Calculations with PBE in CP2K 2026.2 are used to determine the biaxial strain in the (001) plane at which NiSiGe (half-Heusler) attains a mean nearest-neighbour distance of 2.440 Å, to within 0.001 Å. Only the settings -2, -1, 0, +1 and +2 % are open to calculation, which means that the value in question has to be located within this fixed set.

Starting at 0 %, one obtains 2.433 Å. It is known that stretching a crystal usually moves its atoms apart. With the current value too low, this fixes the side on which the search must continue, and the run with +1 % returned 2.440 Å. That is close enough to 2.440 Å, so no further run is needed.